Which of 11 crystals of space group P4/mmm has a band gap of 2.7 eV, within 0.1 eV? To find out, we calculate the band gap with LDA in VASP 6.6.1 for one candidate after another.

Earlier calculations provide the formation energy for all candidates. They are collected here.

| candidate | formation energy (eV/atom) |
|---|---|
| CaSn2PbO6 | -2.13 |
| ScHF2 | -2.87 |
| BaSrHfSnO6 | -3.21 |
| Al3RhIr2 | -1.02 |
| ZrGe2SnO6 | -1.87 |
| La2AlGaO6 | -3.42 |
| Ba2TiTaO6 | -3.45 |
| ZnCdO2 | -1.33 |
| Mg3ZnO4 | -2.76 |
| TiPdSi2 | -0.61 |
| LiNiCu2 | -0.02 |

Earlier results for crystals of space group P4/mmm show that those with a higher formation energy mostly have a smaller band gap. This guides the choice of the next candidate.

The search begins with La2AlGaO6, and the result is 3.4 eV. Since the result exceeds the target, the next choice is Mg3ZnO4, whose formation energy of -2.76 eV/atom is higher. It yields 2.8 eV. The search therefore ends with this crystal.